# Finding the biaxial strain in the (110) plane that gives SnSe (rock salt) a chosen volume per atom

At which biaxial strain in the (110) plane does the volume per atom of SnSe (rock salt) reach 28.5 Å³, to within 0.1 Å³? Calculations with PBE in GPAW 26.7.0 are used to find out. Runs are possible at -2.4, -1.2, 0, +1.2 and +2.4 % and at no other settings.

A first calculation at 0 % yields 27.6 Å³. So far the result is too low. Given that stretching a crystal usually gives it more volume, the setting on the side indicated is +1.2 %, and it yields 28.1 Å³.

A straight line through the last two runs reaches the target at about +2.2 %. The nearest available setting is +2.4 %, which gives 28.5 Å³. The result falls within the tolerance, so no further runs are needed. In all, three runs were made.